The question is this. At which pressure does the volume per atom of HfTi3Se5O3 (Pmm2) reach 17.50 Å³, within 0.08 Å³? We answer it with calculations using PBEsol in the unnamed plane-wave code. Runs can only be made at 0, 3, 6 and 9 GPa.

We start at 0 GPa. The result is 18.68 Å³. Here the result is too high. Since pressure lowers the volume per atom, we can tell where to look rather than guess. The next run uses 6 GPa, and it yields 17.55 Å³. We are now within the tolerance, and the search is complete.